Biaxial strain in the (110) plane needed for a chosen volume per atom in Al5CuW2 (P4/mmm)

We look for the biaxial strain in the (110) plane at which Al5CuW2 (P4/mmm) has a volume per atom of 15.180 Å³. A deviation of up to 0.040 Å³ is accepted. Each run is a PBE calculation with Quantum ESPRESSO. Runs can be done at -1.6, -0.8, 0, +0.8 and +1.6 % and nowhere else. Any answer has to come from one of these settings.

Run 1 is at +0.8 % and gives 14.952 Å³. The search stands at a value that is too low. It is known that stretching a crystal usually gives it more volume. Following that, the next setting is +1.6 %. It gives 15.153 Å³. This matches 15.180 Å³ within the tolerance. No further runs are needed.